At which thickness of a film with (010) faces does the band gap of AlGa2N3 (Imm2) come to 2.059 eV, within 0.020 eV? The question was answered with PBE calculations carried out in CP2K. Each structure entered these calculations after a prior relaxation with PBEsol. Runs are available at 4.7, 9.5, 14.2 and 18.9 Å and at no other settings, which means the setting in question can only be one of these.

A first calculation at 14.2 Å yields 2.107 eV.

As the result is too high and the direction of change is not yet known, the next run is placed at 18.9 Å, which yields 2.146 eV.

Since the result moved away from the target, the search turns to the other side, at 9.5 Å, where the value is 2.064 eV.

The result is within the tolerance of the target, which concludes the search.

The table below lists every run described above, in the order in which it was carried out.

\begin{tabular}{lr}
\hline
thickness (Å) & band gap (eV) \\
\hline
14.2 & 2.107 \\
18.9 & 2.146 \\
9.5 & 2.064 \\
\hline
\end{tabular}